## Search over share of Ta replaced by Zr for a chosen lattice parameter c of Ta2NbN3 (P-6)

The task is to find the share of Ta replaced by Zr at which Ta2NbN3 (P-6) has a lattice parameter c of 2.922 Å, to within 0.001 Å. I use PBE in VASP for the runs. The workflow only runs at a fixed set of settings, so I can choose among 0, 8.33, 16.67 and 25 % and no other values.

The run at 25 % comes first and gives 2.936 Å.

Because the first run, at the end of the range, gave a value that was too high, I could only move in one direction. I chose 8.33 % and obtained 2.927 Å.

The direction was right, but the step fell short, so the next run is at 0 %. It yields 2.922 Å.

The value is within the tolerance, which completes the search in three runs.

The following table gives the complete sequence of runs, in the order I ran them.

```
share replaced (%)  c (Å)
25                  2.936
8.33                2.927
0                   2.922
```